Which of the crystals of space group P-43m meets a target volume per atom

Here we search 12 crystals of space group P-43m for a volume per atom of 20.5 Å³, to within 0.7 Å³. Each candidate is calculated in turn with PBE, using VASP 6.6.1.

The mean atomic mass of each candidate is already known and is listed below.

```
candidate  mean atomic mass (u)
Cd3HgSe4                 106.71
SiTe7                    115.16
Ga4BiSb3                 106.64
Ga4SbP3                   61.70
Mn3GeO4                   37.68
Na4Os                     56.44
AlBiO4                    49.99
Ti3As4                    63.33
Be3CdS4                   33.46
MgCd3Se4                  84.68
SeS4                      41.44
Au4S                     163.99
```

Among crystals of space group P-43m, a higher mean atomic mass has mostly gone with a larger volume per atom in earlier results. That is used here to pick candidates. Candidate one is Cd3HgSe4, and it gives 30.1 Å³. That is too high, so a crystal with a lower mean atomic mass is next: Na4Os, whose mean atomic mass is 56.44 u. It gives 33.4 Å³. The result for Na4Os moved away from the target, against the rule of thumb, so mean atomic mass is not all that counts. The search goes on. Since the result is too high, Be3CdS4 is chosen next for its lower mean atomic mass (33.46 u). Its calculation yields 17.1 Å³. Using a linear estimate, a mean atomic mass of about 38.25 u should hit the target. The best match left is Mn3GeO4, with 37.68 u, and its result is 20.1 Å³. This crystal meets the target, so the search is done.